This record follows a search for the share of Se replaced by S that brings the lattice parameter a of Hf3TeSe5 (single layer) to 6.550 Å, within 0.009 Å. All runs used PET-OMat-S in UPET. Results can be looked up for the settings 0, 20, 60, 80 and 100 %, but not for any intermediate setting.

At 100 %, the first run gives 6.407 Å. The first run was made at an extreme setting, and the result was below the target. Only one side of the range is left to try. With 60 % the value is 6.475 Å.

The last two runs, joined by a straight line, point to about 16 %. The nearest available setting is 20 %. It gives 6.548 Å. Since this is within the tolerance, the search is complete.